In this example we want to find the share of Ru replaced by Co at which the entropy at 298 K of AlRu (CsCl type) comes to 22.06 J/(K·mol of atoms), within 0.20 J/(K·mol of atoms). We answer this with calculations using PET-OMAD-S in UPET. Only 0, 25, 50, 75 and 100 % are available as settings for the runs, and any answer must be chosen from among them.

At 0 %, the starting point of the search, the result is 25.34 J/(K·mol of atoms). Since the first run sat at the edge of the available settings and its value was too high, all remaining candidates lie on one side. Of these, 25 % comes next, and it gives 24.03 J/(K·mol of atoms).

We moved the right way, but the target has not been reached yet. The next run, further on at 75 %, gives 21.92 J/(K·mol of atoms). This is close enough to 22.06 J/(K·mol of atoms) to count as a match, so no further runs are needed. In total we made three runs.